**Finding the right pressure for a target lattice parameter a in La (P6_3/mmc)**

My question here is simple: what pressure brings the lattice parameter a of La (P6_3/mmc) to 3.72 Å, give or take 0.01 Å? To find out, I ran PBE calculations in Quantum ESPRESSO. The settings available to me were limited to 0, 0.5, 1 and 1.5 GPa.

My first run, at 1.5 GPa, gives 3.70 Å. So far the value was too low. It is well established that pressure usually shortens the lattice parameters, so the next setting to try was 1 GPa, and it gave 3.72 Å. Since this is within the tolerance, there was no need for another run.